Volume per atom of Ta5Cr3Al2C6 (P3m1) as a function of biaxial strain in the (0001) plane

The question is this. At what biaxial strain in the (0001) plane does the volume per atom of Ta5Cr3Al2C6 (P3m1) reach 12.177 Å³, within 0.030 Å³? We answer it with PET-OMat-S calculations in UPET. Runs are only possible at -1.5, 0, +1.5 and +3 %.

A first calculation at 0 % gives 11.954 Å³. The result so far is too low. Physics gives a guide here: stretching a crystal usually gives it more volume. Following it, we choose +3 % and obtain 12.378 Å³. A straight line through the last two runs reaches the target at about +1.6 %. The nearest setting available is +1.5 %. It gives 12.173 Å³. This meets the target of 12.177 Å³. We stop here.